**Picking a crystal by density among crystals that contain germanium**

We search 10 crystals that contain germanium for a density of 4.741 g/cm³, within 0.090 g/cm³, using rVV10 calculations in VASP 6.6.1, one candidate after another. The following table gives the mean atomic mass, which is known in advance for all candidates:

```json
[
  {"candidate": "GePbC2 (P-6m2)", "mean atomic mass (u)": 76.0},
  {"candidate": "ZrGeN2 (R-3m)", "mean atomic mass (u)": 48.0},
  {"candidate": "Ti4AlGeC2 (P-6m2)", "mean atomic mass (u)": 39.4},
  {"candidate": "GeSnI4 (P2/m)", "mean atomic mass (u)": 116.5},
  {"candidate": "GeSnPb6Se8 (Cm)", "mean atomic mass (u)": 129.1},
  {"candidate": "MgGe2SnO4 (P4mm)", "mean atomic mass (u)": 44.0},
  {"candidate": "In2GeSb2Te7 (P3m1)", "mean atomic mass (u)": 119.9},
  {"candidate": "Pd2GeSn (Pmn2_1)", "mean atomic mass (u)": 101.0},
  {"candidate": "GeCl2 (CdI2 type)", "mean atomic mass (u)": 47.8},
  {"candidate": "Ge2Te (Cmcm)", "mean atomic mass (u)": 91.0}
]
```

Earlier results for crystals that contain germanium show that those with a higher mean atomic mass mostly have a higher density, and this guides the choice.

As a first candidate, Pd2GeSn gives 8.886 g/cm³. That is too high, so the next candidate should have a lower mean atomic mass: Ti4AlGeC2, with 39.4 u. It gives 4.706 g/cm³. Since the result lies within the tolerance, the search is over and this crystal is the one sought.